Which of 10 films that contain tantalum has a density of states near the Fermi level of 0.365 states/eV per atom, to within 0.020 states/eV per atom? I answer it with PBEsol in GPAW 26.7.0, one candidate after another.

From earlier calculations, the candidates have the following values of mean nearest-neighbour distance.

```
candidate,crystal structure,film,mean nearest-neighbour distance (Å)
Ta2NbC3(10-11),P-62m,7.5 Å,2.06
TaWN2(11-20),P-6m2,5.8 Å,2.08
TaW2(001),–,"14 Å, W at the surface",2.71
TaNbC2(010),C2/m,4.7 Å,2.16
TaMoC2(11-20),P-6m2,4.4 Å,2.08
TaCo3(111),Cu3Au type,10.4 Å,2.50
TaMo(010),Cmmm,9.2 Å,2.71
TaGe2(0001),–,"9 Å, Ta at the surface",2.61
TaMoN2(10-10),P-3m1,9.9 Å,2.13
TiTa2Si6(001),C222,6.6 Å,2.57
```

Among films that contain tantalum, a larger mean nearest-neighbour distance mostly goes with a higher density of states near the Fermi level, according to earlier results. That guides which candidate I try.

For TaMoN2(10-10), the first candidate, the density of states near the Fermi level comes out at 0.391 states/eV per atom. Too high, so I move to a smaller mean nearest-neighbour distance. TaWN2(11-20) has 2.08 Å and comes out at 0.580 states/eV per atom. With TaWN2(11-20), the result gets worse instead of better, so the mean nearest-neighbour distance does not settle everything. Since the result lies above the target, I pick Ta2NbC3(10-11), whose mean nearest-neighbour distance is smaller at 2.06 Å. It gives 0.351 states/eV per atom. It falls within the tolerance, so this crystal is the one, found after three runs.